Tuning the in-plane stress of ZrMo2 (cubic Laves) through the biaxial strain in the (001) plane

We ask at which biaxial strain in the (001) plane the in-plane stress of ZrMo2 (cubic Laves) reaches -2.9 GPa within 0.6 GPa, and answer this with PBE calculations in VASP 6.6.1. We compute this quantity only at -2.4, -1.2, +1.2 and +2.4 %.

We start at +1.2 % and obtain 2.7 GPa. The value so far is too high. Since more stretching needs more tensile stress, the next run uses -1.2 %, which gives -2.9 GPa. We reach the target at -1.2 %, where the calculation gives -2.9 GPa.